# Searching crystals of space group Pmm2 for a target band gap

Which of 13 crystals of space group Pmm2 has a band gap of 0.900 eV, within 0.100 eV? To find out, we calculate the band gap with GLLB-SC in GPAW 26.7.0 for one candidate after another. Before these calculations, all structures had been relaxed with PBE.

For all candidates the mean atomic mass is already known. It is listed here.

```
candidate    mean atomic mass (u)
AuSn2BiO6                    73.9
HfTiPb2S6                    83.3
Mg2Zn2Te3Se                  80.1
BaPbAsI                     136.6
BaTiTe2H2                    73.7
Al5GaAs6                     54.5
AlIn3As2P2                   72.9
Ga6AsP5                      54.0
AlGaIn2P4                    56.3
K2TaNbO6                     44.8
AuSn2PO6                     56.1
Ti2PdPtSiGe                  83.0
Zr3HfO8                      48.3
```

We rely on a trend seen in earlier results for crystals of space group Pmm2. Those with a higher mean atomic mass mostly have a smaller band gap.

We start with HfTiPb2S6. Its band gap is 1.470 eV. The value is too high, which points to a higher mean atomic mass. The next choice, BaPbAsI at 136.6 u, yields 0.965 eV. The search therefore ends with this crystal.